### A search among crystals that contain indium for a given Sommerfeld coefficient

To find a crystal among 13 crystals that contain indium whose Sommerfeld coefficient equals 3.8 mJ/(K²·mol of atoms) within 0.2 mJ/(K²·mol of atoms), we calculated the Sommerfeld coefficient candidate by candidate using PBEsol+DMFT in w2dynamics 1.1.5 on the bands of Quantum ESPRESSO 7.5. The crystal structures used in these calculations had been relaxed beforehand with PBEsol. DMFT describes the paramagnet at 600 K.

The candidates and their maximum instantaneous d-shell moment, taken from earlier calculations, are summarised in the following table.

| candidate | max. instantaneous moment of a d shell (μB) |
|---|---|
| In2Ni2SnSb (P-4m2) | 0.9 |
| InCo4Sn2Sb (I4/mmm) | 1.3 |
| Ti3In (Pm-3n) | 1.7 |
| In4Ni (I4_1/a) | 1.0 |
| In2Co (I4/mcm) | 1.4 |
| Co3InN (Pm-3m) | 1.5 |
| InNi4Sn2Sb (I4/mmm) | 0.9 |
| InFePb (Ima2) | 2.3 |
| In2Rh (I4/mcm) | 1.1 |
| Sc2InCo (P4/mmm) | 1.5 |
| TiIn3C3 (P6_3/mmc) | 1.5 |
| InNi3 (P6_3/mmc) | 1.0 |
| InNi3N (Pm-3m) | 1.0 |

Earlier results for crystals that contain indium link a larger maximum instantaneous d-shell moment to a larger Sommerfeld coefficient in most cases, and this tendency served as a guide in choosing among them.

The first candidate, Sc2InCo, gives a Sommerfeld coefficient of 2.5 mJ/(K²·mol of atoms). This is below the target, so we turned to a crystal with a larger maximum instantaneous d-shell moment, namely Ti3In (1.7 μB), which gives 3.9 mJ/(K²·mol of atoms). Its value matches the target of 3.8 mJ/(K²·mol of atoms) within the tolerance, so this is the crystal that was sought.